The question was at which share of Co replaced by In the lattice parameter a of LiCoO2 (R-3m) would come to 3.0642 Å, with a tolerance of 0.0200 Å. Calculations with PBEsol in VASP were used to answer it. The available settings were 0, 33.3, 66.7 and 100 %, and no runs were made at other values.

The first run, at 0 %, gave 2.8152 Å. The opening run sat at one end of the range of settings, and its result was too low. That left settings on one side only, and the run at 33.3 % that followed gave 2.9343 Å. A straight line through the last two runs reached the target at about 70 %. The nearest available setting was 66.7 %, which gave 3.0671 Å. This met the requirement, and no further runs were made.